Finding the biaxial strain in the (100) plane that gives SiGe2Sn (Pm) the wanted volume per atom

For SiGe2Sn (Pm), the volume per atom is to be brought to 25.45 Å³, within 0.04 Å³, by varying the biaxial strain in the (100) plane. Calculations with GFN1-xTB in tblite supply the values. No setting other than -1.5, -0.75, 0, +0.75 and +1.5 % is available for a run.

At 0 %, the starting point, the result is 25.37 Å³. The value so far is too low. Since stretching a crystal usually gives it more volume, the next setting is +0.75 %. It gives 25.59 Å³. The target of 25.45 Å³ falls between the results of the neighbouring settings 0 % and +0.75 %. Both results lie outside the tolerance, so no setting is found. Of the two, 0 % comes closest, with 25.37 Å³. Interpolating linearly gives about +0.27 %.